Tuning the mean nearest-neighbour distance of BN (wurtzite) by thickness of a film with (11-20) faces

The thickness of a film with (11-20) faces is sought at which the mean nearest-neighbour distance of BN (wurtzite) comes to 1.5003 Å, to within 0.0020 Å. Runs use PBEsol with SIESTA. The entries for this crystal cover 3.8, 5.1, 6.4 and 7.6 Å and no other settings.

The search begins at 5.1 Å with a result of 1.4734 Å. Since the result falls short of the target and a single run cannot show the direction, 3.8 Å is tried next. The result is 1.4691 Å. The change moved away from the target. A run on the other side, at 6.4 Å, gives 1.4991 Å. This value is close enough to 1.5003 Å, so no further runs are needed. Total: three runs.